Screening crystals of space group R3m for a given maximum zone-centre phonon frequency without LO shift

Using WC in SIESTA 5.4.2, we calculate the maximum zone-centre phonon frequency without LO shift of 9 crystals of space group R3m one by one until a value of 636.0 cm⁻¹, within 6.0 cm⁻¹, is found.

For each candidate, the volume per atom from earlier calculations is given below.

| candidate | volume per atom (Å³) |
|---|---|
| GaInN2 | 13.72 |
| CuSbSeO | 18.72 |
| GaInSb2 | 32.03 |
| ZnAlSbSe | 26.55 |
| GaInAs2 | 26.04 |
| In2SbAs | 31.97 |
| Zn2AsI | 26.96 |
| MgPbS2 | 28.47 |
| GaInP2 | 23.13 |

Earlier results for crystals of space group R3m show that those with a larger volume per atom mostly have a lower maximum zone-centre phonon frequency without LO shift. This guides the choice of candidates. We start with GaInSb2, which gives 209.9 cm⁻¹. Being below the target, the result calls for a smaller volume per atom. The next candidate, GaInN2 at 13.72 Å³, gives 633.5 cm⁻¹. This matches the target of 636.0 cm⁻¹, so the search ends with this crystal.